Identification of a crystal with a specified minimum direct gap among films with (100) faces that contain tellurium

The objective was a minimum direct gap of 1.11 eV, within 0.06 eV, from one of 9 films with (100) faces that contain tellurium. Candidates were calculated one after another in VASP 6.6.1 with PBE.

The mean nearest-neighbour distance of each candidate was already known from earlier calculations and is listed below.

```
candidate            crystal structure                    film  mean nearest-neighbour distance (Å)
Sr3Cd3Ge3Te8S4(100)                  –  13 Å, S at the surface                                 2.65
LaSbTe(100)                     P4/nmm                   8.8 Å                                 3.07
CaHfTeO2(100)                     I4mm                   3.8 Å                                 2.22
CsLiTeO4(100)                      I-4                   6.0 Å                                 1.98
MgZnTe2(100)                    Pmn2_1                   8.9 Å                                 2.67
InTe(100)                       I4/mcm                   4.3 Å                                 3.03
Cd3Hg2Te4Se(100)                 I-4m2                   4.6 Å                                 2.74
Cd2HgTe3(100)                    I-4m2                   4.7 Å                                 2.79
Na2Ag2TeO(100)                    Cmm2                  16.3 Å                                 2.21
```

Previous results for films with (100) faces that contain tellurium had shown that a larger mean nearest-neighbour distance was mostly accompanied by a smaller minimum direct gap, and the next pick was based on this.

1. A first calculation for CsLiTeO4(100) returned 3.05 eV.
2. Since the value exceeded the target, Cd2HgTe3(100) was chosen for its larger mean nearest-neighbour distance of 2.79 Å. The result was 1.49 eV.
3. A straight-line estimate through the two latest results pointed to a mean nearest-neighbour distance near 2.99 Å. Among the candidates left, InTe(100) (3.03 Å) was closest. Its result was 0.80 eV.

The search ended without a match. Based on the results so far and the rule that guided the search, the wanted crystal was expected to have a mean nearest-neighbour distance between 2.79 Å and 3.03 Å, but none of the untried candidates fell in that range. The closest result was that of InTe(100), at 0.80 eV.